**The strain along [0001] under uniaxial stress at which LuYO3 (P6_3/mmc) attains a given volume per atom**

The task is to find the strain along [0001] under uniaxial stress that brings the volume per atom of LuYO3 (P6_3/mmc) to 14.35 Å³, within 0.01 Å³, with PBEsol calculations in VASP 6.6.1. No settings other than -3.6, -2.4, -1.2 and 0 % were accessible to the calculations.

A first calculation at -3.6 % gives 14.17 Å³.

It is known that stretching a crystal usually gives it more volume. As the current value is too low, the next run uses -1.2 % and gives 14.35 Å³.

This lies within the tolerance, and the search ends after two runs.